The exercise asked which of 12 crystals of space group P-3m1 had an elastic constant C44 of 27 GPa, within 5 GPa. The elastic constant C44 was calculated with PET-OMat-S in UPET 0.3.1, one candidate at a time.

Earlier calculations had given the formation energy for every candidate. These values are collected in the following table.

```
candidate     formation energy (eV/atom)
ZnPb2SeS2                         −0.465
CrNiP2                            −0.456
Ga3Fe3Co4Ni2                      −0.212
CoAgSn2                           −0.009
TlIr2Pb2                           0.354
VCrAs2                            −0.278
SnPb2Te2Se                        −0.422
TiTaCrN3                          −1.060
YNbBe2Si2                         −0.568
Sc5VN6                            −1.805
LaCd2Ge2                          −0.370
CrAuTe2                           −0.052
```

The choice was guided by earlier results for crystals of space group P-3m1: among them, a higher formation energy mostly came with a lower elastic constant C44. A first run was made for TiTaCrN3, giving 147 GPa. Being too high, the result led to the choice of CoAgSn2, a crystal with a higher formation energy of −0.009 eV/atom, which yielded 33 GPa. The last value exceeded the target, so TlIr2Pb2, with its higher formation energy of 0.354 eV/atom, was calculated next, giving 30 GPa. With the value inside the tolerance around the target of 27 GPa, this crystal was the answer, found after three runs.